The search covers 9 crystals that contain nitrogen, looking for one with an effective hole mass of 0.619 mₑ, within 0.040 mₑ. Each candidate is calculated separately with r2SCAN in the unnamed code. Each candidate's band gap has been calculated before. The values are as follows.

| candidate | structure | band gap (eV) |
|---|---|---|
| Sc5InN6 | P-3m1 | 0.73 |
| Al5GaAs3P2N | Cm | 0.43 |
| InAlN2 | Cm | 1.62 |
| AlGaBN3 | P3m1 | 3.40 |
| Si3Ge2SnN8 | Pm | 3.03 |
| AlIn5N6 | P31m | 0.61 |
| YSc2Al2InN6 | P1 | 2.92 |
| YSc4N5 | I4/m | 0.42 |
| LaHfNO2 | Pmma | 1.70 |

Earlier results for crystals that contain nitrogen show that those with a larger band gap mostly have a larger effective hole mass. This guides the choice of the next candidate. We begin with Sc5InN6. Its effective hole mass comes out as 0.399 mₑ. Since the result is too low, the search turns to InAlN2, whose band gap is larger at 1.62 eV. Its result is 0.459 mₑ. The result is too low. Aiming higher, we pick a candidate with a larger band gap, namely LaHfNO2 with 1.70 eV, and obtain 0.631 mₑ. This crystal meets the target, and the search stops here.